**Screening crystals of space group P3m1 by minimum optical phonon frequency**

Among 9 crystals of space group P3m1, I looked for one with a minimum optical phonon frequency of 62.87 cm⁻¹, within 2.00 cm⁻¹, calculating the minimum optical phonon frequency with SevenNet-0 in SevenNet for one candidate at a time.

From earlier calculations, the bulk modulus of every candidate is already known. The values are as follows.

```
candidate	bulk modulus (GPa)
CoNi2Pt2Si4	183.5
TaWMoP3	221.3
AlGa2SbP2	65.2
MgCd5Se3S3	47.5
FeNiPt	206.4
MgCd2NiO4	92.7
MgZn3Se4	53.6
Al3AsP2	83.3
Mn2HgTe2Se	44.1
```

Earlier results for crystals of space group P3m1 show that those with a higher bulk modulus mostly have a higher minimum optical phonon frequency. I used this to guide the choice of candidates. I began with CoNi2Pt2Si4, whose minimum optical phonon frequency came out as 45.82 cm⁻¹. As the value was too low, I moved to TaWMoP3, whose bulk modulus of 221.3 GPa is higher. It gave 82.10 cm⁻¹. A linear estimate from the last two results gives a bulk modulus of about 201.3 GPa. The closest remaining candidate is FeNiPt, with 206.4 GPa, which gave 65.80 cm⁻¹. I regret that the search ended without finding a crystal that meets the requirement. By the rule that guided it and by the results obtained, the bulk modulus of the wanted crystal should fall between 183.5 GPa and 206.4 GPa. No untried candidate lies in that interval. Of all the crystals computed, FeNiPt came closest, with 65.80 cm⁻¹.